**Finding the share of Si replaced by C that gives Si (diamond) a chosen Young's modulus**

For Si (diamond), which share of Si replaced by C gives a Young's modulus of 1045 GPa, within 50 GPa? We answer this with calculations in UPET 0.3.1, using PET-OMAD-S. Runs are possible at 0, 62.5, 87.5 and 100 % and at no other settings.

The search starts at 0 %. The result there is 128 GPa. With the first run already at an end of the range and its value too low, there was just one direction left to go. Moving that way to 87.5 % gave 711 GPa. The last step helped but did not reach the target. The next run, further along at 100 %, gives 1031 GPa. That is close enough to the target to count, and the search ends here.